**Selection among crystals that contain gold by maximum atomic spin moment**

Among 12 crystals that contain gold, a crystal is sought whose maximum atomic spin moment is 3.056 μB ± 0.070 μB. Candidates are calculated one by one with PBE in FLEUR. Earlier calculations give the following values of density of states near the Fermi level for the candidates.

| candidate | DOS within 0.2 eV of the Fermi level (states/eV per atom) |
|---|---|
| FeAu7 (Im-3m) | 0.80 |
| VAu4 (I4/m) | 0.90 |
| Ni2AuIr (Pmmm) | 1.51 |
| CoAgAu2 (Pmm2) | 1.00 |
| Fe2Co3Au3 (Pmmm) | 0.83 |
| Fe2CoAu (Pmmm) | 0.74 |
| ZnFeNiAu (Pmm2) | 0.90 |
| Au7Mo (Im-3m) | 0.44 |
| MnAu2 (I4/mmm) | 0.33 |
| Fe2CoAu (P4/mmm) | 0.97 |
| FeAuIr6 (P4/mmm) | 1.30 |
| Mn2NiAu (P4/mmm) | 0.70 |

Rule from earlier results, limited to crystals that contain gold: a higher density of states near the Fermi level mostly goes with a smaller maximum atomic spin moment. This rule guides the choice.

Run 1: ZnFeNiAu, 2.817 μB. The result falls short of the target. The next candidate has a lower density of states near the Fermi level: Fe2Co3Au3 (0.83 states/eV per atom), giving 3.006 μB. With this result the crystal matches the target of 3.056 μB within the tolerance, and the search stops.